Which of 10 crystals of three elements had a net spin moment per atom of 1.74 μB, within 0.06 μB? To find out, we calculated the net spin moment per atom of one candidate at a time, using vdW-DF-cx in VASP 6.6.1. The structures used here came from an earlier relaxation with PBE. The following table shows the density of states near the Fermi level for each candidate, taken from earlier calculations.

| candidate | DOS within 0.2 eV of the Fermi level (states/eV per atom) |
|---|---|
| Fe7NiN2 (P4/mmm) | 1.02 |
| Ga2FeCo (Pmc2_1) | 0.86 |
| Al2FeCo (Pmc2_1) | 0.88 |
| NbMnP2 (P-3m1) | 0.58 |
| VMnP2 (P-3m1) | 0.75 |
| Fe2CoPd (P4/mmm) | 0.76 |
| Fe2NiCu (P4/mmm) | 0.80 |
| FeCoB2 (Pmc2_1) | 0.58 |
| WMoO5 (Amm2) | 0.36 |
| CrGeTe2 (Pnnm) | 0.27 |

Among crystals of three elements, a higher density of states near the Fermi level had mostly gone together with a larger net spin moment per atom in earlier results. This pattern helped us decide which candidate to try. We started with Fe2NiCu. Its net spin moment per atom was 1.49 μB. Since the value was too low, the next candidate needed a higher density of states near the Fermi level. We took Al2FeCo (0.88 states/eV per atom), which gave 0.55 μB. The result for Al2FeCo moved away from the target, against the rule of thumb. So the density of states near the Fermi level was not all that mattered. We continued the search. Since the value was too low, the next candidate needed a higher density of states near the Fermi level. We took Fe7NiN2 (1.02 states/eV per atom), which gave 1.77 μB. Its result fell within the tolerance of the target, and we ended the search after three runs.